For In3Sb2P (I4/mmm), which pressure brings the lattice parameter c to 17.52 Å, give or take 0.01 Å? We find out by running PET-MAD-S 1.6 in UPET. Only the settings 0, 1, 2 and 3 GPa can actually be computed here.

Starting at 0 GPa, we obtain 17.71 Å.
The current value is too high. From physics, pressure usually shortens the lattice parameters, so the search moves on to 1 GPa. The result is 17.61 Å.
Drawing a straight line through the last two results, we expect the target at about 1.9 GPa. At 2 GPa, the nearest setting we can use, the result is 17.52 Å.
That meets the target, so we stop after three runs.